The question is which of 12 crystals that contain silicon reaches a formation energy of -2.53 eV/atom within 0.10 eV/atom. Calculations with PBEsol in VASP address one candidate at a time. The table below lists the volume per atom of every candidate, taken from earlier calculations.

\begin{tabular}{lrr}
\hline
candidate & structure & volume per atom (Å³) \\
\hline
Si4GePb & Imm2 & 23.178 \\
Si11C & P3m1 & 18.378 \\
Ni4Si3Ge & P2\_1 & 12.145 \\
ScCuSi2O6 & C2/c & 13.869 \\
Zr2SiGeO8 & Pmmm & 10.898 \\
Hf2TaVSi4 & Pmmm & 15.475 \\
Ti2SiGe & C2/m & 14.888 \\
HfNi2Si & Pmma & 13.243 \\
ZrHfSiSnSe8 & Pmmm & 24.900 \\
Ni4SiGe3 & Pm & 12.799 \\
TiWSi2O8 & Pmm2 & 9.305 \\
Ti6GaSiB & P-6 & 14.597 \\
\hline
\end{tabular}

The choice relies on earlier results for crystals that contain silicon: where the volume per atom is larger, the formation energy is mostly higher.

Candidate 1, Ti2SiGe: formation energy -0.58 eV/atom.

Above target. TiWSi2O8, whose volume per atom is smaller at 9.305 Å³, gives -2.56 eV/atom.

This crystal satisfies the search for -2.53 eV/atom. Total: two runs.